Which of 11 crystals that contain nitrogen has an effective electron mass of 0.348 mₑ, within 0.010 mₑ? We calculate the effective electron mass one candidate at a time with r2SCAN+rVV10 in VASP 6.6.1.

For each candidate, the table gives the minimum direct gap known from earlier calculations.

| candidate | structure | minimum direct gap (eV) |
|---|---|---|
| LaMgNO | P4/mmm | 1.1 |
| BN | R3m | 5.4 |
| NaCNO | R3m | 5.1 |
| Al5BN6 | R3 | 5.1 |
| ScAlN2 | R-3m | 3.0 |
| Sn3N4 | I-43d | 0.6 |
| AlB2PN2 | I-4m2 | 1.6 |
| YMgNO | P4/mmm | 1.5 |
| InBN2 | P-62m | 1.5 |
| GaB2N3 | Cmcm | 3.1 |
| ScAlGaN3 | P3m1 | 2.4 |

Earlier results on crystals that contain nitrogen guide the search. In that group, crystals whose minimum direct gap is larger mostly have a larger effective electron mass.

NaCNO comes first. Its effective electron mass is 0.619 mₑ. We need a smaller minimum direct gap and take AlB2PN2, with 1.6 eV. It returns 0.351 mₑ. With this the target 0.348 mₑ is reached, and this crystal is our answer. The search uses two runs.